For PtSe2 (CdI2 type), the task is to tune the biaxial strain in the (0001) plane until the Fermi velocity is 4.381 ×10⁵ m/s, within 0.020 ×10⁵ m/s. Each setting is calculated with LDA+SOC in GPAW 26.7.0. The crystal structures were relaxed beforehand with PBE+D3(BJ), a different method from the one used for these values. We can run the calculation at -4.5, -3, -1.5 and 0 %, but not at settings between these values.

The search begins at -4.5 %, with a result of 4.026 ×10⁵ m/s. The first run already used the setting at the end of the range, and its value came out too low. Only settings on one side remain, so the next run used -3 %, which gave 4.232 ×10⁵ m/s.

A linear estimate from the two most recent runs gives about -1.9 %. The nearest available setting is -1.5 %, which yields 4.379 ×10⁵ m/s. This result is inside the tolerance, so the search is complete.

The following table gives every run from this report, listed in the order in which it was done.

```
strain (%)  mean Fermi velocity (×10⁵ m/s)
-4.5                                 4.026
-3                                   4.232
-1.5                                 4.379
```